**Mean nearest-neighbour distance of SiO2 (rutile) as a function of biaxial strain in the (001) plane**

The biaxial strain in the (001) plane at which the mean nearest-neighbour distance of SiO2 (rutile) reaches 1.7609 Å, within 0.0010 Å, is sought by calculations with non-SCC DFTB in DFTB+. Calculations can be carried out at -2, -1, 0, +1 and +2 % and at no other settings.

A first run is made at 0 % and gives 1.7543 Å. Because stretching a crystal usually moves its atoms apart, and the value so far is too low, the search was moved to +1 %. A value of 1.7576 Å was found.

By linear estimate, the target should be reached at about +2.0 %. The next run is therefore made at +2 %, which gives 1.7604 Å. The tolerance is met, and the search is concluded after three runs.